## The volume per atom of GeO2 (rutile) as a function of strain along [110] under uniaxial stress: locating the target

This part of the work searches over strain along [110] under uniaxial stress for GeO2 (rutile) until its volume per atom matches 9.16 Å³ to within 0.02 Å³, using r2SCAN calculations in the unnamed code. Runs are only possible at -2, -1, 0, +1 and +2 %.

The first run, at -1 %, gives 9.23 Å³.

So far the result is too high. Since stretching a crystal usually gives it more volume, we moved to -2 % next, and that gave 9.16 Å³. That is within the tolerance, so the search ends here after two runs.